For Ti2Co2SiGe (P-6), the task is to locate the strain along [0001] under uniaxial stress that gives a volume per atom of 13.172 Å³, with a tolerance of 0.010 Å³. The runs are done with r2SCAN in VASP 6.6.1. The calculations can only be run at the following settings: -1.5, 0, +1.5 and +3 %.

At 0 %, the starting point, the result is 13.094 Å³.

Our current result is too low. We know from physics that stretching a crystal usually gives it more volume. This points to +3 % as the next setting, and the calculation gives 13.245 Å³.

From a straight line through the two latest points, the target should lie near +1.5 %. The closest setting available, +1.5 %, yields 13.167 Å³.

This result is close enough to the target of 13.172 Å³, and the search stops after three runs.